Calculations with LDA in SIESTA 5.4.2 were run for TaWS4 (single layer) to find the biaxial strain in its plane giving a mean nearest-neighbour distance of 2.427 Å, within 0.002 Å. The available settings were -3, -1.5, 0, +1.5 and +3 %, and no runs were made at other values.

A first run was made at 0 %. It gave 2.407 Å. The value at that point was too low. Since stretching a crystal usually moves its atoms apart, the next run used +3 %, which gave 2.427 Å. That result was close enough to 2.427 Å, so the search stopped after two runs.